Lattice parameter a of Si5GeN8 (R-3m) tuned by pressure

Goal: a lattice parameter a of 5.4713 Å (within 0.0030 Å) for Si5GeN8 (R-3m), to be reached by adjusting the pressure. All runs used PBEsol in GPAW. We could run the calculations at 0, 3, 6, 9 and 12 GPa, and at no other settings.

A first calculation at 0 GPa gave 5.5416 Å. So far the result was too high. It is known that pressure usually shortens the lattice parameters. On that basis 3 GPa was chosen next. It gave 5.5233 Å. Fitting a straight line to the last two runs gave about 11.5 GPa. The closest setting on hand, 12 GPa, was run next and gave 5.4727 Å. That met the target within the tolerance. The search was closed after three runs.